The question addressed here is at which pressure the minimum direct gap of HfSn3O8 (P2) reaches 3.372 eV, within 0.030 eV, and calculations with VASP 6.6.1 at the r2SCAN level are used to answer it. Because runs can be performed only at 0, 3, 6 and 12 GPa, the discussion that follows is confined to these settings.

The search begins at 0 GPa, where the result is 3.111 eV. A value that is too low at the very end of the range leaves only the settings on one side to be tried, and the search accordingly moved to 6 GPa, where the result was 3.387 eV. Since this meets the target of 3.372 eV within the tolerance, the search ended here, having required two runs in all.